Finding the biaxial strain in the (001) plane at which CoPdSi4 (P4/mmm) reaches a target volume per atom

Finding the biaxial strain in the (001) plane at which the volume per atom of CoPdSi4 (P4/mmm) is 14.15 Å³, within 0.01 Å³, took several PET-OMAD-S calculations in UPET, which I describe below. The settings open to us are 0, +0.75, +1.5 and +2.25 %, and no other values can be run.

My starting point was 0 %, and the result there was 13.97 Å³. Since the value was too low and stretching a crystal usually gives it more volume, the sensible next step was +0.75 %. It gave 14.04 Å³. On a straight line through the previous two points the target falls at about +1.93 %. Taking the nearest setting, +2.25 %, gave 14.18 Å³. Because the target falls between the values at +0.75 % and +2.25 %, the obvious next setting was +1.5 %, which gave 14.11 Å³. The search ended without a match. The target of 14.15 Å³ lies between the results for the neighbouring settings +1.5 % and +2.25 %, but neither comes within the tolerance. +2.25 % is the closer one, giving 14.18 Å³. Interpolating linearly between the two, the target would be reached at about +1.93 %.